# Target volume per atom for MoSi2 (I4/mmm), varying the biaxial strain in the (001) plane

Target: a volume per atom of 13.38 Å³ for MoSi2 (I4/mmm), within 0.05 Å³, to be reached by adjusting the biaxial strain in the (001) plane. Runs use optB88-vdW in VASP 6.6.1. The settings open to us are limited to -2.4, -1.2, 0, +1.2 and +2.4 %.

First run at 0 % gives 13.77 Å³. Stretching a crystal usually gives it more volume. With the current value too high, that points to -2.4 %, which gives 13.24 Å³. With the target between the values at -2.4 % and 0 %, the run at -1.2 % gives 13.50 Å³. No setting meets the target of 13.38 Å³. The results of -2.4 % and -1.2 %, neighbouring settings, lie on either side of it, but neither is within the tolerance. Closest is -1.2 %, with 13.50 Å³. A straight line between the two results reaches 13.38 Å³ at about -1.8 %.

The runs, in the sequence they were carried out:

| strain (%) | volume per atom (Å³) |
|---|---|
| 0 | 13.77 |
| -2.4 | 13.24 |
| -1.2 | 13.50 |